Calculations with LDA in VASP 6.6.1 were used to find which of 14 crystals with the spinel structure has a formation energy of −0.93 eV/atom, within 0.10 eV/atom. We calculated one candidate at a time.

The table below lists the volume per atom of each candidate, taken from earlier calculations.

| candidate | volume per atom (Å³) |
|---|---|
| Mg2PbO4 | 11.567 |
| CdNi2O4 | 10.429 |
| CoRh2O4 | 10.398 |
| MgAl2O4 | 9.277 |
| MgSc2S4 | 20.617 |
| Cd2PbO4 | 14.202 |
| Sc2ZnO4 | 11.442 |
| CaCo2O4 | 10.225 |
| CaCo2S4 | 17.291 |
| ZnIn2O4 | 12.349 |
| Cr2CuSe4 | 18.459 |
| MgMn2Se4 | 19.509 |
| Fe2SiO4 | 9.427 |
| ZnCr2Se4 | 19.540 |

The search is guided by a trend seen in earlier results for crystals with the spinel structure. In these, a larger volume per atom is mostly accompanied by a higher formation energy.

The first candidate was ZnIn2O4, with a formation energy of −1.85 eV/atom. Since the value was below the target, we chose a crystal with a larger volume per atom. The choice was CaCo2S4, at 17.291 Å³, which gave −0.88 eV/atom. It is therefore the crystal that was looked for. The search required two runs.